Searching films with (001) faces for a target ionisation energy

The question is which of 15 films with (001) faces has an ionisation energy of 5.3 eV, within 0.2 eV. The ionisation energy is calculated with HSE06@PBE in GPAW 26.7.0, one candidate at a time. Before these calculations, all structures had been relaxed with r2SCAN. The following values of the band gap were calculated earlier. There is one per candidate.

| candidate | crystal structure | film | band gap (eV) |
|---|---|---|---|
| Al4GeO8(001) | C2/m | 15.2 Å | 3.942 |
| Na4ZnCdS4(001) | I222 | 10.9 Å | 3.141 |
| MgO(001) | rock salt | 8.4 Å | 5.155 |
| InI(001) | Cmcm | 11.7 Å | 2.323 |
| TaInO4(001) | P2/c | 10.3 Å | 4.466 |
| AgReO4(001) | I4_1/a | 11.3 Å | 3.723 |
| CaMoO4(001) | I4_1/a | 8.5 Å | 5.242 |
| LiBr(001) | rock salt | 13.8 Å | 5.985 |
| KNaTe(001) | Pnma | 13.9 Å | 2.535 |
| SiO2(001) | C2/c | 13.7 Å | 4.031 |
| AlN(001) | rock salt | 10.1 Å | 4.454 |
| RuSe2(001) | Pa-3 | 6.0 Å | 1.342 |
| SiGeO4(001) | C2 | 12.7 Å | 5.048 |
| In2O3(001) | C2/m | 19.8 Å | 2.302 |
| Li9Bi2Sb(001) | Immm | 7.0 Å | 1.028 |

Earlier results for films with (001) faces show a trend. Those with a larger band gap mostly have a higher ionisation energy. This trend guides the choice of candidates.

Candidate one is In2O3(001). Its calculated ionisation energy is 7.8 eV.

The last result is too high. A smaller band gap should help, so Li9Bi2Sb(001) (1.028 eV) is calculated. It gives 4.4 eV.

The last two results, joined by a straight line, suggest a band gap of about 1.365 eV. RuSe2(001) is nearest among those left, at 1.342 eV. It gives 5.4 eV.

RuSe2(001) meets the target with 5.4 eV.